The task is to find which of 13 crystals that contain gallium has a band gap of 3.166 eV, within 0.100 eV. The band gap is calculated for one candidate at a time, with LDA in VASP 6.6.1.

Earlier calculations provide the mean nearest-neighbour distance for each of the candidates, which we collect in the table below.

```
candidate	mean nearest-neighbour distance (Å)
Al3Ga3Sb5N (P3m1)	2.451
Ti2GaN (P6_3/mmc)	2.219
Al2Ga3BN6 (Cm)	1.785
GaInGeO4 (R3m)	2.010
Al2GaInB2Sb6 (C2)	2.496
La2AlGaO6 (R-3)	1.999
TiGaO3 (R3c)	1.928
AlGaIn2Sb4 (R3m)	2.691
Ga3AlAs4 (P3m1)	2.431
MgAlGa3CdO8 (R3m)	1.953
Ga6AsP5 (P-4m2)	2.346
AlGaIn2As4 (R3m)	2.493
ScAlGa2N4 (Pm)	1.915
```

To decide which candidate to try, we rely on earlier results for crystals that contain gallium, in which those with a larger mean nearest-neighbour distance mostly have a smaller band gap.

The first candidate is AlGaIn2Sb4, whose band gap comes out at 0.000 eV.

As this falls short, the next choice is GaInGeO4, whose mean nearest-neighbour distance of 2.010 Å is smaller, and its result is 0.764 eV.

The result is too low, so we pick Al2Ga3BN6, which has a smaller mean nearest-neighbour distance of 1.785 Å. Its calculation gives 3.191 eV.

We have therefore found the crystal in question and can stop here.